Using the unnamed code at the PBEsol level, we searched for the strain along [11-20] under uniaxial stress giving BaTiF6 (R-3m) a static permittivity of 13.17, within 0.06. Only -1.2, 0, +1.2 and +2.4 % can be used as settings for the runs.

We started at 0 %, which gives 13.03. The value is below the target. With only one point the direction is unclear, so a second run at -1.2 % was made, giving 12.85. From the last two runs, a linear estimate gives roughly +0.9 %. The run at +1.2 %, the closest available, yields 13.35. 13.17 falls between the results for 0 % and +1.2 %, two adjacent settings, but neither result is within the tolerance, so no setting qualifies. The best is 0 %, with 13.03. A straight line between them meets the target at roughly +0.5 %.